Screening of crystals of space group Pm that contain sulfur for a wanted minimum direct gap

A minimum direct gap of 0.4 eV, to within 0.1 eV, is the aim of a search among 11 crystals of space group Pm that contain sulfur. Candidates are calculated one at a time with PBE in CP2K.

Known values of the mean atomic mass are given for all candidates in the following table.

| candidate | mean atomic mass (u) |
|---|---|
| Cs2Y2S3O | 69.5 |
| GaInTeS | 86.1 |
| Mg3Zn5Se7S | 61.5 |
| Cd3PbSe2S2 | 95.8 |
| Ge3SnTe2SeS | 87.9 |
| Mg3Zn4CdS8 | 44.0 |
| Cd3HgSe2S2 | 95.0 |
| K2Y2S3O | 46.0 |
| Zr3HfS8 | 59.1 |
| ZnCd3Se2S2 | 78.1 |
| Ge3PbTe2SeS | 98.9 |

For crystals of space group Pm that contain sulfur, a higher mean atomic mass has mostly been found together with a smaller minimum direct gap. The next candidate is chosen on this basis.

1. For Mg3Zn5Se7S, taken first, the minimum direct gap is found to be 1.5 eV.
2. Too high a value is obtained, so the search moves to a higher mean atomic mass. For Ge3SnTe2SeS, with 87.9 u, the result is 0.7 eV.
3. With a straight line through the last two results, the target is placed at a mean atomic mass of about 97.8 u. Of the candidates left, Ge3PbTe2SeS is nearest, at 98.9 u, and the result is 0.4 eV.

This crystal matches the target of 0.4 eV, and the search is stopped.